We have 13 crystals of space group R-3c and want one with a bulk modulus of 144 GPa, allowing 7 GPa. Calculations with MACE-MPA-0+D3(BJ) in MACE 0.3.16 are made for one candidate at a time.

Below is the volume per atom of each candidate, taken from earlier calculations.

```
candidate,volume per atom (Å³)
AlInO3,10.038
Rb3AuO2,24.972
Lu2O3,13.339
LaAlO3,10.943
ScInO3,12.470
MgGeO3,11.021
TaCuO3,11.184
ZnCS3,16.889
Y2O3,14.670
ZnSe3C,20.384
MgSiO3,10.591
LiBiO3,12.169
NaPO3,8.172
```

Earlier results for crystals of space group R-3c show that those with a larger volume per atom mostly have a lower bulk modulus. We use this to guide the choice.

We begin with TaCuO3, for which the calculation gives 216 GPa.

Since we are above the target, we choose a crystal with a larger volume per atom. ZnCS3, at 16.889 Å³, gives 69 GPa.

The last two results, joined by a straight line, reach the target at a volume per atom of roughly 13.978 Å³. Lu2O3, with 13.339 Å³, is the nearest candidate left, and its result is 165 GPa.

By a straight-line estimate, we want a volume per atom of about 14.116 Å³. The remaining candidate closest to this is Y2O3, at 14.670 Å³, and it gives 138 GPa.

This value is within the tolerance, so this crystal is the one we wanted.